## The volume per atom of Sn4Se7S (C2) as a function of share of Sn replaced by Si

Calculations with PET-MAD-S 1.6 in UPET serve to establish the share of Sn replaced by Si at which Sn4Se7S (C2) attains a volume per atom of 30.131 Å³, within 0.300 Å³. The available runs are restricted to the settings 0, 25, 50, 75 and 100 %.

The initial run is made at 75 % and gives 27.134 Å³. As the value is too low and its dependence on the setting is not yet known, the next run is placed at 25 %. It gives 29.936 Å³. This lies within the tolerance, and the search is complete after two runs.